The aim here is to find the biaxial strain in the (10-10) plane at which YAlNi4 (P-6m2) attains a volume per atom of 14.096 Å³, to within 0.020 Å³. The answer comes from calculations with SevenNet-0, run in SevenNet 0.13.0. Within this study, a crystal can be computed at -1, 0, +1 and +2 % only.

The first run, at 0 %, gives 14.232 Å³. It is well established that stretching a crystal usually gives it more volume. As the current result was too high, the setting −1 % was the sensible next choice, and it returned 14.087 Å³. The value is acceptably close to 14.096 Å³, and no further runs are required. Between the runs, the value should pass through exactly 14.096 Å³ at approximately −0.94 %.